I now ask what thickness of a film with (001) faces brings the minimum direct gap of HfO2 (I4_1/amd) to 4.228 eV, allowing a tolerance of 0.020 eV. To find out, I carried out a series of PBEsol calculations in CP2K. The available data are limited to the settings 5.2, 7.8, 10.5 and 13.1 Å.

A first calculation at 7.8 Å yields 3.934 eV.

As the value is too low and its dependence on the setting is not yet known, I made a second run at 13.1 Å. It gives 3.757 eV.

The last step went the wrong way, so I turned to 5.2 Å, on the other side. This gives 4.227 eV.

With this result inside the tolerance, no further runs are needed. The search took three runs.